Transverse strain of CdTe (zinc blende) as a function of strain along [001] under uniaxial stress

For CdTe (zinc blende), the aim is a transverse strain of 0.568 % within 0.100 %, reached by varying the strain along [001] under uniaxial stress. The runs use PBE in VASP. Calculations are available only at the settings -3, -1.5, +1.5 and +3 %.

A first calculation at +1.5 % yields -0.584 %.
It is known that a crystal that is stretched in one direction usually shrinks across it. As the result so far is too low, the search moves to -3 %, where the value is 1.193 %.
Following a straight line through the two latest results leads to about -1.4 %. The nearest setting, -1.5 %, produces 0.592 %.
This satisfies the tolerance, which concludes the search.